Which of 13 crystals that contain copper has a density of 5.3 g/cm³, within 0.2 g/cm³? The density is calculated with PBE in Quantum ESPRESSO, one candidate at a time.

Candidates with their known mean atomic mass:

```
candidate            mean atomic mass (u)
K2FeCuCl6 (P4/mmm)                     41
BeNiCu2 (P4/mmm)                       49
TiCoCu2 (Pmmm)                         58
CoNiCu (Imm2)                          60
Ti2NiCu3W2 (I4mm)                      89
ScGaCu2O4 (P-3m1)                      38
CuAu2 (P-3m1)                         152
CoNiCu2 (Pmm2)                         61
Zr2CuSbO6 (P4/mmm)                     46
ScCu2 (I4/mmm)                         57
Al4CoCu2Rh (P4/mmm)                    50
NaCu7O4 (C2/m)                         44
CuRhO2 (I4_1/amd)                      50
```

For crystals that contain copper, a higher mean atomic mass has mostly gone with a higher density in earlier results. This guides the choice here. Started with Ti2NiCu3W2. Its density comes out at 10.6 g/cm³. Too high, so next a crystal with a lower mean atomic mass: ScGaCu2O4 (mean atomic mass 38 u), which gives 5.2 g/cm³. This crystal meets the target of 5.3 g/cm³. Search ended after two runs.